# Screening crystals that contain ruthenium for a given density of states near the Fermi level

Here we search 14 crystals that contain ruthenium for a density of states near the Fermi level of 0.590 states/eV per atom within 0.030 states/eV per atom. We run LAK calculations in VASP, one candidate after the other. Before these calculations, the structures had been relaxed with PBE, which is not the method used for the values here.

The mean atomic mass of all candidates is known beforehand and is given in the table.

```
candidate,mean atomic mass (u)
RuRe (R-3m),143.6
Ni2RuGe (Heusler),72.8
Co3NiRu4 (P4/mmm),80.0
CoRu2 (CdI2 type),87.0
Sr2RuO4 (I4/mmm),48.6
NiRu (P4/mmm),79.9
Co3Ir2Ru (P3m1),110.4
NiRu (P3m1),79.9
CoIrRuSi6 (Imm2),57.9
BaSrRu2O6 (Imm2),52.3
CoAgRu2 (Pmmm),92.2
FeRu (Cmmm),78.5
YRu2P2 (I4/mmm),70.6
Co2PdRuGe2 (P-6m2),78.4
```

We can use what is known about crystals that contain ruthenium. In earlier results, those with a higher mean atomic mass mostly had a higher density of states near the Fermi level, and we choose the next candidate accordingly. Our first calculation is for CoIrRuSi6, with a result of 0.304 states/eV per atom. That is too low, so we turn to a crystal with a higher mean atomic mass: FeRu, with 78.5 u. It gives 0.567 states/eV per atom. This result agrees with 0.590 states/eV per atom within the tolerance, and the search ends with this crystal after two runs.